A search was made for the biaxial strain in the (0001) plane that brought the effective hole mass of SiC (P6_3mc) to 0.734 mₑ, within 0.003 mₑ, using calculations with PBEsol in Quantum ESPRESSO. No settings other than -2.4, -1.6, -0.8 and 0 % could be used for the runs.

At 0 %, the initial calculation yielded 0.623 mₑ. Because the opening run sat at an extreme of the range and its result fell short of the target, the search continued from the one side left open. Setting -0.8 % was tried next and yielded 0.726 mₑ.

Continuing in the same direction, the next calculation was carried out at -1.6 % and gave 0.733 mₑ. As this was within the tolerance, the search stopped at that point.